Calculations with PBEsol in VASP, made one candidate at a time, are used to find which of 9 crystals of four elements reaches an effective electron mass of 0.324 mₑ, within 0.030 mₑ.

Here are the candidates alongside their band gap, as found in earlier calculations.

| candidate | band gap (eV) |
|---|---|
| ZnBeCdTe3 (Cc) | 1.5 |
| Ga3B3As5N (P31m) | 1.0 |
| Sc4AlIn3N8 (Pm) | 1.1 |
| LuTa2InO8 (P2) | 3.5 |
| CsRbPb2Cl6 (Pmn2_1) | 3.1 |
| Na2Cd3Se2S2 (Cmm2) | 1.0 |
| NaLaMg4Sb4 (P2/m) | 0.5 |
| Sc4GaInN6 (C2/m) | 1.0 |
| Ga8SbAs6P (Pmm2) | 0.3 |

Previous results for crystals of four elements suggest a useful rule: where the band gap is larger, the effective electron mass is mostly larger too. The search makes use of this.

First up is Sc4GaInN6: its effective electron mass comes out at 0.401 mₑ.

That is too high, so the next candidate should have a smaller band gap: NaLaMg4Sb4, with 0.5 eV. It gives 0.306 mₑ.

With that result, the search has found its crystal, after two runs.